### Target density of states near the Fermi level in films that contain hafnium: a candidate search

Which of 16 films that contain hafnium has a density of states near the Fermi level of 0.628 states/eV per atom, within 0.020 states/eV per atom? This was determined by calculating the density of states near the Fermi level of one candidate at a time in VASP 6.6.1 with PBEsol.

The following table lists the previously calculated mean nearest-neighbour distance of each candidate.

\begin{tabular}{lrrr}
\hline
candidate & crystal structure & film & mean nearest-neighbour distance (Å) \\
\hline
HfWCN(11-20) & P3m1 & 7.4 Å & 2.0989 \\
HfTi2N3(10-10) & P-3m1 & 5.3 Å & 1.9463 \\
HfPtSi2(010) & Pmc2\_1 & 13.6 Å & 2.5253 \\
HfTiCN(11-20) & R3m & 9.4 Å & 2.0879 \\
HfCoSi(110) & half-Heusler & 4.0 Å & 2.2783 \\
HfTiSi2(010) & Pmn2\_1 & 19.9 Å & 2.4970 \\
HfReSi(10-10) & P-62m & 6.0 Å & 2.5368 \\
Hf2ZnRe(110) & Heusler & 4.6 Å & 2.6573 \\
Sc2Hf3Ni5Si5(110) & – & 10 Å, Sc at the surface & 2.3919 \\
Hf3C2N(001) & Immm & 19.4 Å & 2.2414 \\
Zr2Hf2CN3(11-20) & P-3m1 & 4.7 Å & 2.1123 \\
HfTaSi(010) & Pnma & 3.6 Å & 2.5840 \\
SrHfBiSb(11-20) & R3m & 6.4 Å & 2.9651 \\
HfNi2Sb(10-10) & P6\_3/mmc & 7.2 Å & 2.4212 \\
Hf2TiN3(001) & Immm & 14.0 Å & 2.1468 \\
HfOs(110) & CsCl type & 9.1 Å & 2.7250 \\
\hline
\end{tabular}

Earlier results for films that contain hafnium indicate that those with a larger mean nearest-neighbour distance mostly have a higher density of states near the Fermi level, and the choice was guided by this.

1. For HfTiSi2(010), taken as the first candidate, 0.456 states/eV per atom is obtained.
2. The value is too low. A candidate with a larger mean nearest-neighbour distance, HfOs(110) at 2.7250 Å, was calculated next and yields 0.629 states/eV per atom.

With the target of 0.628 states/eV per atom matched within tolerance, the search ends at this crystal after two runs.